I searched for the biaxial strain in the (10-10) plane that gives Si (P6_3/mmc) an in-plane stress of −6.401 GPa, accepting a deviation of 0.600 GPa. All runs used PBE with GPAW 26.7.0. It should be said that the calculations are restricted to -3, -1.5, +1.5 and +3 %.

At +3 %, the calculation gives 5.617 GPa.

At this point the result is too high. It is known that more stretching needs more tensile stress, so the search moves to +1.5 %. This gives 2.961 GPa.

A straight line through the last two runs reaches the target at about −3.8 %. The nearest available setting is −3 %, which gave −6.670 GPa.

That is close enough to the target of −6.401 GPa, and the search concludes after three runs.